The question is at which pressure the volume per atom of YSn3 (Fm-3m) reaches 25.770 Å³, within 0.060 Å³. I answered it with PBEsol calculations in the unnamed code. I can only run it at 0, 1, 2 and 3 GPa.

At 0 GPa, the first result is 26.636 Å³.

Right now the value is too high. Since pressure lowers the volume per atom, I moved to 2 GPa. The value there is 25.811 Å³.

That is close enough to the target of 25.770 Å³, and I stopped there.